Using VASP 6.6.1 with r2SCAN, we vary the strain along [1-100] under uniaxial stress for Al4C3 (R-3m) until its phonon-limited hole mobility at 300 K along the stress comes to 118 cm²/(V s), within 8 cm²/(V s). Mobilities combine HSE06 bands (VASP) with GGA electron–phonon couplings (Quantum ESPRESSO). The available runs cover -4.5, -3, -1.5 and 0 % and no other settings.

The search begins at 0 %, which gives 30 cm²/(V s). Run one was made at the edge of the available settings. Its value was too low, which leaves settings on one side only. Setting -3 % comes next and gives 162 cm²/(V s). A straight line through the last two runs reaches the target at about -2.0 %. The nearest available setting is -1.5 %, which gives 123 cm²/(V s). With this, the target is met and the search is complete.

The runs from this report are summarised below in the order they were made.

| strain (%) | phonon-limited hole mobility at 300 K along the stress (cm²/(V s)) |
|---|---|
| 0 | 30 |
| -3 | 162 |
| -1.5 | 123 |